Finding the strain along [010] under uniaxial stress at which PbZrO3 (Amm2) reaches the wanted density

Using PBE in VASP, we search for the strain along [010] under uniaxial stress at which the density of PbZrO3 (Amm2) equals 7.692 g/cm³ within 0.006 g/cm³. The available settings are limited to -2, -1, 0, +1 and +2 %.

The first run, at +1 %, gives 7.637 g/cm³. It is known that stretching a crystal usually lowers its density. With the value too low, the next setting is -1 %, and it gives 7.694 g/cm³.

That lies within tolerance of the target of 7.692 g/cm³. The search ends after two runs. Interpolated between runs, exactly 7.692 g/cm³ corresponds to about -0.93 %.